Question: at which thickness of a film with (100) faces does the surface energy of TiNiSi2 (Pmn2_1) reach 1.406 J/m², within 0.006 J/m²? Answered with PBE calculations in VASP 6.6.1. Only the settings 3.8, 5.7, 7.6 and 9.5 Å are open for runs.

Initial setting 9.5 Å gives 1.331 J/m². With the first run at one end of the range and its value too low, there is only one direction left to search. 7.6 Å comes next and yields 1.354 J/m². Still short of the target. Going further, to 5.7 Å, gives 1.409 J/m². That lies close enough to the target of 1.406 J/m², and the search stops here after three runs.